**Which of the crystals of the Cu3Au type has the wanted minimum optical phonon frequency**

The aim is to find, among 10 crystals of the Cu3Au type, a crystal whose minimum optical phonon frequency is 133.04 cm⁻¹, to within 2.00 cm⁻¹. Candidates are calculated one after the other using PBEsol in SIESTA. Below is the mean atomic mass of each candidate, known beforehand.

| candidate | mean atomic mass (u) |
|---|---|
| InAu3 | 176.4 |
| Mg3Pd | 44.8 |
| InAg3 | 109.6 |
| FeNi3 | 58.0 |
| Cu3Pt | 96.4 |
| NiPd3 | 94.5 |
| CdAg3 | 109.0 |
| InCu3 | 76.4 |
| Ni3Au | 93.3 |
| Mg3Ni | 32.9 |

Among crystals of the Cu3Au type, a higher mean atomic mass has mostly gone with a lower minimum optical phonon frequency in earlier results. That is a useful guide for picking the next candidate. First up is Mg3Pd, with a result of 126.27 cm⁻¹. The value falls short, so the search turns to Mg3Ni, whose mean atomic mass is lower at 32.9 u. Its result is 132.59 cm⁻¹. The result falls within the tolerance, so this crystal is the answer and no more candidates need checking.